At what biaxial strain in the (001) plane does the mean nearest-neighbour distance of GaAlSb2 (Cm) equal 2.670 Å to within 0.001 Å? This is determined by PET-MAD-S 1.6 calculations in UPET 0.3.1. The set of permitted settings is restricted to 0, +0.8, +1.6 and +2.4 %.

Starting at 0 %, the result is 2.665 Å. It is known that stretching a crystal usually moves its atoms apart. With the present value too low, the next run uses +0.8 % and gives 2.670 Å. The result lies within the tolerance, so the search ends here.